The task is to find the biaxial strain in the (10-10) plane that gives W2C (P-31m) a volume per atom of 12.531 Å³ within 0.030 Å³. Each run is a PBEsol calculation in VASP. Only -1.2, 0, +1.2 and +2.4 % are available as settings for the runs.

The first run is at 0 % and gives 12.364 Å³.

So far the value is too low. The next setting follows from the fact that stretching a crystal usually gives it more volume, which points to +1.2 %. Its result is 12.540 Å³.

That result is within the tolerance of the target, which ends the search.

An interpolation between the runs puts the exact value of 12.531 Å³ at roughly +1.14 %.